Among 11 single layers, a crystal with an ionisation energy of 5.627 eV, within 0.050 eV, was sought by calculating the ionisation energy of one candidate after another with HSE03 in VASP. The atomic positions and cell shapes had been optimized beforehand with r2SCAN.

The candidates and their band gap, as known from earlier calculations, are set out below.

| candidate | band gap (eV) |
|---|---|
| SnSeS | 1.5 |
| PtSnSe2S2 | 1.9 |
| ZrSn2Se6 | 0.8 |
| Ga2InTe3 | 2.0 |
| GaInTe2 | 2.0 |
| Hf2Se3S | 1.2 |
| PbO | 3.5 |
| Sn3Se2S4 | 1.9 |
| ZrSn2S6 | 1.7 |
| GaTe | 2.0 |
| ZrSeS | 1.4 |

For single layers, earlier calculations indicate that the ionisation energy is mostly lower where the band gap is larger. The search made use of this.

Starting with ZrSeS, the calculation gives an ionisation energy of 6.392 eV. Since the value exceeds the target, the next candidate is Ga2InTe3, whose band gap is larger at 2.0 eV. Its result is 5.637 eV. This crystal is therefore the one that was sought, and the search ended there.